The pressure is varied until the minimum direct gap of Pb3SeO6 (Cmcm) lies within 0.02 eV of 2.20 eV. The minimum direct gap is obtained with r2SCAN in VASP. The crystal structures had been relaxed beforehand with a different method, r2SCAN+rVV10. Only the settings 0, 1.5, 3 and 6 GPa are available for calculation.

The first run, at 0 GPa, gives 2.44 eV.
At the starting setting, which lies at one end of the range, the value came out too high. All remaining candidates lie on one side of this setting. Of these, 1.5 GPa was run next. Its result is 2.31 eV.
A straight line through the last two runs reaches the target at about 2.8 GPa. The nearest available setting is 3 GPa, which gives 2.20 eV.
The deviation from 2.20 eV is within the tolerance. In total, the search took three runs.